# Setting the density of AlGaO3 (R-3) by adjusting the pressure

The density of AlGaO3 (R-3) should come to 5.36 g/cm³, within 0.01 g/cm³. Runs with PBE in Quantum ESPRESSO 7.5 search for the pressure that gives it. Settings are limited to 0, 4, 8 and 12 GPa.

The first run, at 0 GPa, gives 5.10 g/cm³. The value so far is too low. Since pressure raises the density, the next run uses 4 GPa, which gives 5.19 g/cm³. From the last two runs, a straight line points to about 11.6 GPa. Running at the nearest setting, 12 GPa, gives 5.36 g/cm³. The target, 5.36 g/cm³, is reached within tolerance, so the search ends here after three runs.